We want to find the pressure at which the density of states near the Fermi level of ReMoS4 (P-6m2) reaches 0.531 states/eV per atom, within 0.009 states/eV per atom. To answer this, we run calculations with rev-vdW-DF2 in CP2K. We first relax all structures with PBE+D3(BJ) and then carry out the calculations on them. We can only run the calculations at 0, 2, 4 and 6 GPa.

At 2 GPa, our first run yields 0.505 states/eV per atom. The result falls short of the target. To find the direction, we need a second run, and at 6 GPa it gives 0.452 states/eV per atom. Drawing a straight line through the last two results, we place the target at about 0.0 GPa. At 0 GPa, the nearest setting we can use, the result is 0.550 states/eV per atom. The target of 0.531 states/eV per atom lies between the results for 0 GPa and 2 GPa, two neighbouring settings, but neither result falls within the tolerance. The closest is 0 GPa, with 0.550 states/eV per atom. A straight line between the two results reaches the target at about 0.8 GPa.